Which pressure gives Si3Ge2SnC2 (Pm) the wanted mean nearest-neighbour distance

The question is at which pressure the mean nearest-neighbour distance of Si3Ge2SnC2 (Pm) reaches 2.0234 Å, within 0.0040 Å. I answered it with PBEsol calculations in GPAW 26.7.0. We can only run the calculations at 0, 5, 10, 15 and 20 GPa.

Starting at 0 GPa gives 2.0818 Å.
The value so far is too high. Since pressure usually brings the atoms closer together, the next run was 10 GPa, which gave 2.0339 Å.
Right direction, too short a step. Going further, to 15 GPa, gives 2.0156 Å.
No setting reaches the target of 2.0234 Å within the tolerance. The target lies between the results for 10 GPa and 15 GPa, which are neighbouring settings, but neither result is close enough. The closest is 15 GPa, at 2.0156 Å. A straight line between the two results reaches 2.0234 Å at about 12.9 GPa.